### The volume per atom of Zr3Hf2O10 (R-3m) and the pressure needed to reach a given value

For Zr3Hf2O10 (R-3m), we look for the pressure that brings the volume per atom to 10.569 Å³, allowing a deviation of 0.010 Å³, and we do so by running PBEsol calculations in VASP 6.6.1. In answering this, we are restricted to the settings at which a run can be made, namely 0, 2, 4 and 6 GPa.

The search opens with a run at 0 GPa, which gives 10.722 Å³. To correct a value that is too high, we use the fact that pressure lowers the volume per atom. It points to 2 GPa as the next setting, for which we find 10.642 Å³. By a linear estimate from the last two runs, the target should lie at about 3.8 GPa. The run at 4 GPa, the nearest setting available, gives 10.564 Å³. The result therefore lies close enough to the target of 10.569 Å³, and we stop after three runs.